At which share of Ti replaced by Ta does the density of Ti3NbO8 (C2/m) reach 4.6 g/cm³, within 0.2 g/cm³? Calculations with PBEsol in VASP 6.6.1 are used to find out. Runs can be done only at 0, 33.3, 66.7 and 100 %, and at no other settings.

First up is 66.7 %, giving 7.7 g/cm³. Since the result is above the target and one run cannot show the way, the next run is at 33.3 %. It comes out at 6.2 g/cm³. The last step went the right way but not far enough, so the next run goes further, to 0 %. It gives 4.7 g/cm³. This is close enough to 4.6 g/cm³, and the search ends.